Finding a crystal with a required surface energy among films that contain indium

This section shows how to search a set of 14 films that contain indium for a surface energy of 1.27 J/m², within 0.04 J/m². The surface energy of each candidate is calculated in turn with MACE-MPA-0 in MACE 0.3.16.

We start from earlier calculations, which provide the mean nearest-neighbour distance of each candidate. The following table summarizes them.

| candidate | crystal structure | film | mean nearest-neighbour distance (Å) |
|---|---|---|---|
| Ga3In2As5(11-20) | R3m | 6.2 Å | 2.497 |
| KIn4(100) | I4/mmm | 7.4 Å | 3.174 |
| GaInN2(110) | I-42d | 6.8 Å | 1.962 |
| Al3GaInAs5(11-20) | R3m | 8.2 Å | 2.475 |
| Ga2In3Te3Se2(100) | C2/m | 9.5 Å | 2.754 |
| Ga3InP4(010) | Cm | 9.8 Å | 2.380 |
| In2AsP(110) | I-42d | 8.4 Å | 2.571 |
| Ga2InSbAs2(11-20) | P3m1 | 6.4 Å | 2.520 |
| In3SbAs2(11-20) | P3m1 | 8.8 Å | 2.687 |
| InNiCu(11-20) | P3m1 | 8.4 Å | 2.596 |
| AlIn4As2P3(010) | Cm | 4.2 Å | 2.463 |
| Al5In2(11-20) | R-3m | 4.6 Å | 2.847 |
| InAlN2(11-20) | R3m | 8.3 Å | 1.923 |
| In4CuAg(100) | I422 | 13.7 Å | 2.810 |

Within films that contain indium, earlier results show that the surface energy is mostly lower when the mean nearest-neighbour distance is larger. This observation guides the choice that follows.

To begin with, we calculate In4CuAg(100) and find a surface energy of 0.49 J/m².

Since the value is too low, the next candidate should have a smaller mean nearest-neighbour distance. We take GaInN2(110) (1.962 Å) and find 1.36 J/m².

Since the value is too high, the next candidate should have a larger mean nearest-neighbour distance. We take Ga3InP4(010) (2.380 Å) and find 0.65 J/m².

After three runs, the search can be brought to a close. The results so far, read together with the guiding rule, place the mean nearest-neighbour distance of the wanted crystal between 1.962 Å and 2.380 Å. None of the candidates not yet tried lies in this interval. The nearest value obtained was that of GaInN2(110), at 1.36 J/m².